**Worked example: a target minimum direct gap among crystals that contain gallium**

Find, among 8 crystals that contain gallium, one with a minimum direct gap of 5.01 eV within 0.09 eV. Each candidate is calculated in turn with PBEsol0 in the unnamed plane-wave code. The geometries come from an earlier relaxation with another method, PBE. The mean atomic mass of each candidate is already known:

| candidate | mean atomic mass (u) |
|---|---|
| LaGa2BiO6 (P-3m1) | 58.3 |
| Al4GaAs4P (R3m) | 50.8 |
| Ga3InN4 (Amm2) | 47.5 |
| Ga3InP4 (Amm2) | 56.0 |
| GaAs (zinc blende) | 72.3 |
| Ga2SiGeO7 (Cm) | 32.0 |
| Ga3InN4 (Pm) | 47.5 |
| Sc3AlGa2N6 (Cm) | 32.1 |

Guide: in earlier results for crystals that contain gallium, the minimum direct gap is mostly smaller where the mean atomic mass is higher. We start with Ga3InP4: 2.34 eV. Since the value is too low, Ga2SiGeO7 follows, its mean atomic mass being lower at 32.0 u. It yields 4.97 eV. Its value matches 5.01 eV within the tolerance, so this is the crystal looked for.